We want to find the biaxial strain in the (001) plane at which Sn2Pb6Te5Se3 (Amm2) has an in-plane stress of -1.5 GPa, to within 0.1 GPa, using PBEsol calculations in VASP 6.6.1. Calculations are available only at the following settings: -1, -0.5, +0.5 and +1 %.

The search opens with a run at +0.5 %, which gives 0.7 GPa.

The value so far is too high. Since more stretching needs more tensile stress, the next setting to try is -0.5 %, which gives -0.7 GPa.

A linear estimate from the last two points puts the target near -1.07 %, so we run at -1 %, the closest setting, and obtain -1.5 GPa.

The result lies within the tolerance of the target value, so no further runs are needed.